At what biaxial strain in the (001) plane does SiGeO4 (Cmmm) have a minimum direct gap of 5.28 eV, within 0.02 eV? HSE06@PBE runs in GPAW 26.7.0 are used to find out. Structures come from an earlier relaxation with PBEsol. Runs are possible only at -2.25, -1.5, -0.75 and 0 %.

A first calculation at 0 % returns 5.04 eV. Run one took an extreme setting and fell short. Settings on one side are all that is left. Trying -1.5 % gives 5.28 eV. With 5.28 eV, the run at -1.5 % meets the target. This took two runs in all.